Which of 10 crystals that contain selenium has a minimum direct gap of 2.61 eV, within 0.09 eV? The minimum direct gap is calculated with mBJ in VASP, one candidate at a time. The crystal structures used here had been relaxed beforehand with r2SCAN. We already know the mean atomic mass of all candidates:

```
candidate,structure,mean atomic mass (u)
Pb7SeS6,C2/m,123
BeCd3SeS3,R3m,65
PbSe,NiAs type,143
LaTlSe2,R-3m,125
Zn2Pb3Te4Se,C2/m,134
Sn7Te3Se3S,Cm,106
Cd4Te2SeS,P3m1,102
ZnCd4Se2S3,R3m,77
Zn3CdSeS3,R3m,60
Cu2B2SeS3,C2,40
```

Since earlier results for crystals that contain selenium show the minimum direct gap mostly falling as the mean atomic mass rises, we choose candidates with this in mind. We start with PbSe. The calculation gives 0.41 eV. The value falls short, which points to a crystal with a lower mean atomic mass. For Zn3CdSeS3 (mean atomic mass 60 u) the calculation yields 2.99 eV. The linear estimate from the last two results is a mean atomic mass of about 72 u. We take ZnCd4Se2S3, whose mean atomic mass of 77 u is nearest, and obtain 1.96 eV. Drawing a straight line through the last two points, we expect the target near a mean atomic mass of 66 u. The closest remaining candidate is BeCd3SeS3, at 65 u, which yields 2.77 eV. Let us take stock. The rule behind the search, applied to the results we have, says the wanted crystal should have a mean atomic mass from 65 u to 77 u. Checking the untried candidates shows that none has a value there. The search therefore finishes without a match, and the closest result is still BeCd3SeS3's, at 2.77 eV.